Selecting from crystals of space group Amm2 by band gap

One candidate at a time, the band gap of 11 crystals of space group Amm2 is calculated with r2SCAN in VASP until one lies within 0.20 eV of 1.16 eV. Each candidate's mean nearest-neighbour distance, known from earlier calculations, appears in the following table.

| candidate | mean nearest-neighbour distance (Å) |
|---|---|
| YSc2Al3N6 | 2.05 |
| Mg6CuSb | 2.84 |
| La2Mg3Cd5 | 2.93 |
| NiCu2Sn | 2.57 |
| KYZr2O6 | 2.14 |
| Zr2HfSiO8 | 1.91 |
| Sc2TaNbN4O2 | 1.95 |
| SnPbO3 | 2.11 |
| K3TaNb2B2O12 | 1.84 |
| Al8As5P3 | 2.40 |
| Al4SbAs3 | 2.49 |

In earlier results for crystals of space group Amm2, the band gap is mostly smaller where the mean nearest-neighbour distance is larger. This is used to choose the next candidate. A first calculation, for Zr2HfSiO8, yields a band gap of 4.12 eV. Since the result is above the target, the next candidate has a larger mean nearest-neighbour distance. The choice is Al4SbAs3 (2.49 Å), which gives 1.14 eV. Thus the crystal being looked for is found after two runs.